This section determines the pressure at which AlInO3 (R3c) attains a lattice parameter c of 13.346 Å, with a tolerance of 0.030 Å. All runs use MACE-MPA-0 in MACE. The available runs are limited to 0, 5, 10 and 15 GPa.

At 0 GPa, the calculation yields 13.557 Å. The current value is too high. Since pressure usually shortens the lattice parameters, the setting should move accordingly. The next run uses 5 GPa. Its value is 13.342 Å. The result falls within the tolerance around the target. The search is complete after two runs. Interpolation puts the setting for exactly 13.346 Å at about 4.91 GPa.